In this example we search 8 crystals of space group P2_1/c that contain carbon for a minimum optical phonon frequency of 30.8 cm⁻¹, allowing 0.7 cm⁻¹, and we calculate the minimum optical phonon frequency of one candidate at a time with HSE06+D3(BJ) in the unnamed plane-wave code.

The table below gives the volume per atom of every candidate, taken from earlier calculations.

\begin{tabular}{lr}
\hline
candidate & volume per atom (Å³) \\
\hline
H3C8NOF2 & 10.5 \\
TeH3C4 & 13.0 \\
H3C4O & 10.3 \\
H3C4S & 11.5 \\
C5F4 & 12.8 \\
H3SeC4 & 12.0 \\
CdH6C2 & 10.4 \\
HC2 & 9.5 \\
\hline
\end{tabular}

Earlier results for crystals of space group P2_1/c that contain carbon show that those with a larger volume per atom mostly have a lower minimum optical phonon frequency, and this guides our choice among the candidates.

Our first choice is H3C4S, for which we obtain 33.4 cm⁻¹.

As the last result is too high, we pick H3SeC4, whose volume per atom of 12.0 Å³ is larger, and find 31.4 cm⁻¹.

With this result inside the tolerance, we have found the crystal we were looking for.